Among 14 crystals that contain sulfur, which one reaches a minimum direct gap of 1.977 eV, within 0.060 eV? Candidates are calculated one by one with PBE+D3 in GPAW 26.7.0.

From earlier calculations, the volume per atom of each candidate is already known:

```
candidate          volume per atom (Å³)
SnS2 (CdI2 type)                   23.3
Mg2SeS (P-4m2)                     24.2
MgZn3Se2S2 (P3m1)                  21.8
SnS2 (P6_3mc)                      23.3
SiS2 (CdI2 type)                   18.3
In4Se3S (P3m1)                     29.0
GaInS2 (P-6m2)                     24.4
Ga2SeS (P-3m1)                     23.7
Sb2S3 (R-3m)                       24.5
Ga4Te3S (P3m1)                     28.8
Ca2CdHgS4 (P3m1)                   28.2
Mg2TeS (R3m)                       27.4
In2SeS (P6_3mc)                    28.3
GaS (P6_3mc)                       22.2
```

Earlier results for crystals that contain sulfur show that those with a larger volume per atom mostly have a smaller minimum direct gap, which helps guide the choice. First up is In2SeS, which gives 0.534 eV. Too low. Moving to a smaller volume per atom, the next candidate is MgZn3Se2S2 at 21.8 Å³, giving 1.579 eV. From a linear estimate, the target should be near a volume per atom of 19.3 Å³. Among the remaining crystals, SiS2 (18.3 Å³) is closest and gives 1.949 eV. It falls within the tolerance, so the crystal has been found.